**GaSbTeSe2 (R3m): the pressure required for a given mean nearest-neighbour distance**

It was to be found at which pressure the mean nearest-neighbour distance of GaSbTeSe2 (R3m) comes to 2.751 Å, within 0.003 Å. For this, calculations were run with LDA in CP2K. Runs can only be carried out at the following settings: 0, 2, 4 and 8 GPa.

The search was started at 8 GPa, where 2.701 Å was obtained. It is known that pressure usually brings the atoms closer together. With the current value too low, the search was therefore moved to 4 GPa, where 2.729 Å was found. A straight line through the last two runs reaches the target at about 0.9 GPa. The nearest available setting, 0 GPa, was run next and gave 2.760 Å. From a straight line through the last two runs, the target is expected at about 1.2 GPa. The closest available setting is 2 GPa, and it gave 2.744 Å. The target of 2.751 Å could not be met within the tolerance. It falls between the results for 0 GPa and 2 GPa, two neighbouring settings, and of these 2 GPa is closer, with 2.744 Å. Interpolating linearly between the two results places the target at about 1.1 GPa.